At what pressure does the lattice parameter a of RbIn2MoF6 (Fm-3m) equal 9.31 Å to within 0.02 Å? This is determined by MACE-MPA-0 calculations in MACE. Runs can be performed at 0, 2, 4, 6 and 8 GPa, and at no other setting.

The first run, at 0 GPa, gives 9.43 Å. It is known that pressure usually shortens the lattice parameters. With the present value too high, the next run uses 4 GPa and gives 9.22 Å.

From the last two runs a linear estimate gives about 2.3 GPa, so the next run is at 2 GPa, the nearest setting to it. It returns 9.31 Å. The result lies within the tolerance, so the search ends here.